### Tuning the band gap of MgCd5S6 (Cm) by biaxial strain in the (010) plane

For MgCd5S6 (Cm), the biaxial strain in the (010) plane giving a band gap of 1.851 eV, within 0.005 eV, is located through r2SCAN+rVV10 calculations in the unnamed code. The available settings are limited to -3.6, -2.4, -1.2 and 0 %. No other values can be run.

Starting at 0 % gives 1.866 eV. The first run already used a setting at the end of the range, and its value came out too high. That leaves only the settings on one side of it, so the next run uses -2.4 %. It gives 1.821 eV. From a straight line through the last two points, the target lies near -0.8 %. At -1.2 %, the nearest setting, the result is 1.852 eV. The result lies within the tolerance, and no further runs are needed.